**Finding a crystal among crystals that contain germanium that has the wanted band gap**

We looked for a crystal with a band gap of 1.477 eV, give or take 0.090 eV, among 11 crystals that contain germanium. Candidates were calculated one by one with PBE in GPAW with local orbitals. The structures used here come from an earlier relaxation with PBEsol.

Here is the mean atomic mass of every candidate, known beforehand:

| candidate | structure | mean atomic mass (u) |
|---|---|---|
| GeSb2Te4 | I-4m2 | 118.1 |
| ZrPtGe2 | Pmn2_1 | 107.9 |
| TiCo6SiGe5 | P6mm | 61.0 |
| Si8Ge2SnC | P1 | 41.7 |
| ZrGeO4 | Cmmm | 38.0 |
| HfTiGe2O8 | I-4 | 41.6 |
| HfGeO4 | Cmmm | 52.5 |
| Ge3N4 | P6_3/m | 39.1 |
| HfSi2GeO8 | I-4m2 | 36.3 |
| TiGeO4 | Cmmm | 30.7 |
| Si3GeSn2N8 | Pm | 36.2 |

The choice is guided by earlier results for crystals that contain germanium, where the band gap is mostly smaller when the mean atomic mass is higher. Starting with HfTiGe2O8, we get 2.606 eV. Too high. We move to a higher mean atomic mass and try TiCo6SiGe5 (61.0 u), which gives 0.000 eV. Going by a linear estimate through the last two results, the target needs a mean atomic mass of about 50.0 u. Next is HfGeO4, closest at 52.5 u, which gives 1.468 eV. So this is the crystal we were looking for.